Calculations with PBEsol in the unnamed plane-wave code are used to find at which share of Bi replaced by Sb the shear modulus of MgBi2O6 (P4_2/mnm) comes to 96.0 GPa, within 2.0 GPa. The choice of setting is limited to 0, 25, 50, 75 and 100 %.

We start at 75 %. The result is 86.2 GPa. This lies below the target. A second setting, 50 %, is tried to find the direction. The result is 75.2 GPa. A linear estimate from the last two runs puts the target near 97 %. We run at 100 %, the closest setting, and get 96.2 GPa. This value is within the tolerance of the target. The search took three runs in total.